We look for the pressure that gives Y3ZnTlP4 (P-43m) a lattice parameter a of 6.44 Å, within 0.01 Å. Each run is a BLYP calculation in VASP. Runs were possible at a fixed set of settings only. These were 0, 1, 2 and 3 GPa.

At 0 GPa, the calculation gives 6.60 Å.

The current value is too high. Here the physics helps, since pressure usually shortens the lattice parameters. The next setting is therefore 1 GPa. It gives 6.54 Å.

Draw a straight line through the last two points. It reaches the target near 2.7 GPa. At 3 GPa, the nearest option, the result is 6.44 Å.

That is within the tolerance, and the search ends.